**Biaxial strain in the (001) plane as a route to a target strain normal to the plane in Si7SnC8 (Pm)**

Calculations with PET-OMAD-S in UPET 0.3.1 serve to find the biaxial strain in the (001) plane that brings the strain normal to the plane of Si7SnC8 (Pm) to 0.5 %, to within 0.1 %. Calculations are available only at -1.5, -0.75, +0.75 and +1.5 %, so the answer must be chosen from these settings.

At −0.75 %, the starting point, the result is 0.2 %.

Because a crystal that is stretched in a plane usually gets thinner across it, a value that is too low calls for a move to −1.5 %. That setting gives 0.5 %. The result is within the tolerance, which ends the search after two runs.